Finding a crystal with a wanted surface energy among films with (10-10) faces

Using PBEsol in GPAW 26.7.0, we will calculate the surface energy of 10 films with (10-10) faces one by one until we find one at 0.769 J/m², allowing a deviation of 0.050 J/m². From earlier calculations we already know the mean nearest-neighbour distance of each candidate. The table lists them.

| candidate | crystal structure | film | mean nearest-neighbour distance (Å) |
|---|---|---|---|
| PtPb(10-10) | NiAs type | 7.5 Å | 2.749 |
| Li5Mg(10-10) | P-62m | 13.7 Å | 3.002 |
| BaTl2(10-10) | P6_3/mmc | 4.5 Å | 3.177 |
| TaMoN2(10-10) | P-3m1 | 7.5 Å | 2.122 |
| BP(10-10) | wurtzite | 5.5 Å | 1.876 |
| GeSn(10-10) | NiAs type | 13.3 Å | 2.801 |
| Al6SeC3S2(10-10) | P31m | 10.4 Å | 2.016 |
| BaSr2O3(10-10) | P-3m1 | 6.4 Å | 2.329 |
| FePd(10-10) | NiAs type | 6.9 Å | 2.559 |
| AlGa(10-10) | R-3m | 8.3 Å | 2.761 |

Here a trend helps: among films with (10-10) faces, a larger mean nearest-neighbour distance mostly goes with a lower surface energy, according to earlier results. This guides which candidate to try next.

1. We begin with Li5Mg(10-10). Its calculated surface energy is 0.557 J/m².
2. Because the result is too low, we choose GeSn(10-10), whose mean nearest-neighbour distance of 2.801 Å is smaller. Its result is 0.391 J/m².
3. Contrary to expectation, GeSn(10-10) moved the result away from the target. The mean nearest-neighbour distance alone does not decide the outcome, and the search goes on. Because the result is too low, we choose FePd(10-10), whose mean nearest-neighbour distance of 2.559 Å is smaller. Its result is 1.836 J/m².
4. A straight line through the last two results puts the target at a mean nearest-neighbour distance of about 2.738 Å. Among the crystals left, PtPb(10-10) comes nearest (2.749 Å), and it gives 0.841 J/m².
5. Next, we draw a straight line through the last two results. It meets the target near a mean nearest-neighbour distance of 2.763 Å, so we take AlGa(10-10), the closest remaining candidate at 2.761 Å, and get 0.759 J/m².

That value is close enough to the target of 0.769 J/m², and this crystal is the one the search was after. It took five runs.